Crystals of space group R-3m that contain molybdenum: matching a target density of states near the Fermi level

Among 12 crystals of space group R-3m that contain molybdenum, one with a density of states near the Fermi level of 0.82 states/eV per atom is sought. The tolerance is 0.03 states/eV per atom. Candidates are calculated one after the other with PBE in SIESTA.

The mean nearest-neighbour distance of every candidate is known from earlier calculations. It is listed below.

| candidate | mean nearest-neighbour distance (Å) |
|---|---|
| Ti4MoC5 | 2.17 |
| ZrMoC2 | 2.24 |
| TiMo3 | 2.73 |
| RhMo | 2.76 |
| Mo3Sb2 | 2.76 |
| Ti4MoN5 | 2.13 |
| Hf4MoN5 | 2.25 |
| IrMo | 2.76 |
| CuMo3 | 2.73 |
| RuMo | 2.76 |
| Zr4MoN5 | 2.27 |
| TiMoN2 | 2.13 |

Earlier results for crystals of space group R-3m that contain molybdenum show a trend. Those with a larger mean nearest-neighbour distance mostly have a higher density of states near the Fermi level. This guides the choice. The rule applies only to crystals of space group R-3m that contain molybdenum. The first candidate is RuMo. Its density of states near the Fermi level comes out at 1.05 states/eV per atom. This lies above the target. The search moves to a smaller mean nearest-neighbour distance. The candidate is TiMo3 (2.73 Å), and it gives 0.83 states/eV per atom. It matches the target of 0.82 states/eV per atom. The search stops after two runs.